# Solution: choosing one of the crystals of two elements by its transverse speed of sound

Here I look among 12 crystals of two elements for one with a transverse speed of sound of 1.667 km/s within 0.100 km/s, calculating each candidate in turn with WC in SIESTA.

For every candidate the mean atomic mass is known beforehand:

```
candidate             mean atomic mass (u)
Cu5Ag3 (I4/mmm)                       80.2
AlF3 (ReO3 type)                      21.0
Si7C (P-43m)                          26.1
SrS2 (I4/mcm)                         50.6
Si3As4 (P-43m)                        54.8
MoSi2 (P6_222)                        50.7
SnO2 (P4_2/mnm)                       50.2
Zn2Ge (antifluorite)                  67.8
SiSn (zinc blende)                    73.4
CaTl (CsCl type)                     122.2
GaN (rock salt)                       41.9
TiN (rock salt)                       30.9
```

I choose using a trend from earlier results for crystals of two elements: where the mean atomic mass is higher, the transverse speed of sound is mostly lower.

For Cu5Ag3, my first candidate, I obtain 2.256 km/s.

To bring the value down I need a higher mean atomic mass, so I calculate CaTl (122.2 u) and find 1.633 km/s.

This is the crystal I was looking for, found after two runs.